Which of 11 crystals of two elements has an elastic constant C12 of 43.11 GPa, within 3.00 GPa? Candidates were calculated one at a time with PBE+rVV10L in VASP.

Earlier calculations had already given the volume per atom of every candidate. These values are listed below.

```
candidate	structure	volume per atom (Å³)
InAs	rock salt	23.4
CdS	wurtzite	25.6
MoSe2	R3m	20.8
MgCl2	CdI2 type	23.0
SnC	zinc blende	16.4
MgBr2	CdI2 type	27.4
CdTe	wurtzite	35.5
TaCu	P4/mmm	15.0
CdSe	wurtzite	29.3
GaSb	zinc blende	29.5
MgI2	CdI2 type	35.0
```

Among crystals of two elements, earlier results had shown that the elastic constant C12 was mostly lower where the volume per atom was larger. The candidates were picked with this in mind. The calculation for SnC, taken first, gave 93.68 GPa. The value was above the target. A larger volume per atom was needed, and InAs, at 23.4 Å³, gave 28.25 GPa. Drawing a straight line through the last two results gave a volume per atom of about 21.8 Å³. MoSe2, at 20.8 Å³, was closest among those left and gave 40.60 GPa. This was the crystal that was sought, and the search stopped after three runs.